We search 9 crystals that contain germanium for one with a formation energy of -2.99 eV/atom, within 0.06 eV/atom, and calculate the formation energy with PBEsol in SIESTA for one candidate at a time.

The following table collects the volume per atom of the candidates from earlier calculations.

| candidate | structure | volume per atom (Å³) |
|---|---|---|
| NiPtSiGe | Pmn2_1 | 14.232 |
| HfTiSiGe | Pmm2 | 16.543 |
| K2GeF6 | P-3m1 | 13.780 |
| Si4Ge3Sn3 | Imm2 | 25.254 |
| Mg2Ge3 | C2/m | 19.368 |
| V4Ni4Si3Ge | Pm | 12.168 |
| RuGeO4 | Cmmm | 10.141 |
| Lu4GeSnTe2 | I-4 | 36.399 |
| Ge4PbTe2Se3 | R3m | 25.519 |

Among crystals that contain germanium, a larger volume per atom mostly goes with a higher formation energy, according to earlier results. The search uses this to pick candidates. The first candidate is Lu4GeSnTe2, and its formation energy comes out at -0.38 eV/atom. We are above the target and move to a smaller volume per atom: K2GeF6, at 13.780 Å³, yields -2.96 eV/atom. With this result the crystal matches -2.99 eV/atom, and the search stops after two runs.